**Finding the biaxial strain in the (001) plane that gives SiO2 (rutile) a target maximum zone-centre phonon frequency without LO shift**

Target: a maximum zone-centre phonon frequency without LO shift of 921.52 cm⁻¹ for SiO2 (rutile), within 3.00 cm⁻¹. The biaxial strain in the (001) plane is varied in PBE runs with VASP. We can run at -1.5, -0.75, 0, +0.75 and +1.5 % only.

Starting at 0 % gives 905.27 cm⁻¹. Too low. One run gives no direction, so the second is at -0.75 %, giving 920.14 cm⁻¹. The target, 921.52 cm⁻¹, is reached within tolerance, so the search ends here after two runs.